We search 11 crystals that contain gallium for one with a minimum direct gap of 3.192 eV. A deviation of up to 0.100 eV is accepted. Each candidate is calculated in turn with PW91 in GPAW. The crystal structures had been relaxed beforehand with a different method, PBE. For every candidate, the mean atomic mass is known beforehand. The following table gives it.

<table>
<tr><th>candidate</th><th>structure</th><th>mean atomic mass (u)</th></tr>
<tr><td>AlGaBN3</td><td>P3m1</td><td>24.92</td></tr>
<tr><td>Sc2AlGaN4</td><td>Cm</td><td>30.33</td></tr>
<tr><td>ScGa3O6</td><td>R3</td><td>35.01</td></tr>
<tr><td>Ga2AsP</td><td>P-4m2</td><td>61.34</td></tr>
<tr><td>AlGa2SbAs2</td><td>Cm</td><td>73.01</td></tr>
<tr><td>AlGa2InP4</td><td>Cm</td><td>50.64</td></tr>
<tr><td>Ga4AsP3</td><td>Cm</td><td>55.84</td></tr>
<tr><td>Ga2S3</td><td>R-3c</td><td>47.13</td></tr>
<tr><td>ScAlGa2N4</td><td>Cm</td><td>33.43</td></tr>
<tr><td>NaGaO2</td><td>P6_3/mmc</td><td>31.18</td></tr>
<tr><td>GaInAsP</td><td>Pmc2_1</td><td>72.61</td></tr>
</table>

We use a rule from earlier results for crystals that contain gallium. In these crystals, the minimum direct gap mostly falls as the mean atomic mass rises. So a higher mean atomic mass points to a smaller minimum direct gap.

We start with Ga4AsP3. The calculation gives 1.142 eV. The result is too low. The search moves to a lower mean atomic mass. The next candidate is AlGaBN3, at 24.92 u. It yields 3.279 eV. The result lies within the tolerance. So this is the crystal sought.